The question is at which biaxial strain in the (0001) plane the minimum direct gap of AlInP2 (R3m) reaches 1.354 eV, within 0.020 eV. I answered it with PBEsol+D3(BJ) calculations in GPAW. Runs are restricted to the following settings: -4.5, -3, -1.5 and 0 %.

At 0 %, the first calculation gives 1.698 eV. The first result, taken at the outermost setting, exceeded the target. The search can only move one way from there, so -1.5 % followed, giving 1.685 eV. The change was in the right direction but fell short, so I continued to -3 %, which gives 1.574 eV. The last step went the right way but not far enough, so the next run is at -4.5 %, further along. It gives 1.355 eV. That meets the target within the tolerance, and the search ends there.